The question was which of these 13 films that contain rubidium has an ionisation energy of 6.53 eV, give or take 0.20 eV. I ran the candidates one by one with HSE06 in VASP. I didn't relax the structures with the method used here. They had been relaxed with PBEsol beforehand.

Below is what earlier calculations give for the band gap of each candidate.

\begin{tabular}{lrrr}
\hline
candidate & crystal structure & film & band gap (eV) \\
\hline
RbTcO4(001) & I4\_1/a & 13.1 Å & 4.902 \\
Rb2CdCl4(100) & I4/mmm & 13.0 Å & 4.519 \\
CsRb3CuIrC4(11-20) & P3m1 & 10.9 Å & 0.987 \\
RbBr(001) & – & 10 Å, Rb at the surface & 5.424 \\
CsRbTiF6(11-20) & P3m1 & 12.1 Å & 6.631 \\
RbLaS2(11-20) & R-3m & 8.5 Å & 3.476 \\
RbLiSe(100) & P4/nmm & 20.5 Å & 3.008 \\
Cs2RbBr3(001) & – & 10 Å, Cs at the surface & 5.266 \\
RbK2Br3(001) & – & 10 Å, K at the surface & 5.398 \\
Rb2CaH4(001) & – & 15 Å, H at the surface & 4.039 \\
Rb3Tl2AuS3(100) & – & 10 Å, Tl at the surface & 0.770 \\
Rb2CaH3Br(001) & – & 15 Å, Br at the surface & 4.796 \\
Rb2KI3(001) & – & 10 Å, Rb at the surface & 4.949 \\
\hline
\end{tabular}

Earlier results help here. For films that contain rubidium, those with a larger band gap mostly show a higher ionisation energy. So the band gap guides the search.

The first candidate was CsRbTiF6(11-20). Its ionisation energy came out at 9.40 eV. Too high. Next was Rb2CaH4(001), with a smaller band gap of 4.039 eV. The result was 4.76 eV. The last two results, on a straight line, call for a band gap near 5.028 eV. Among the remaining crystals, Rb2KI3(001) is closest with 4.949 eV. Its result was 6.16 eV. A straight line through the last two results puts the target at a band gap of about 5.189 eV. Of those left, Cs2RbBr3(001) comes nearest, at 5.266 eV. It gave 6.25 eV. The value was too low, so the next candidate needed a larger band gap. RbBr(001) has 5.424 eV. Its result was 6.69 eV. That matches 6.53 eV within the tolerance. This is the one. It took five runs.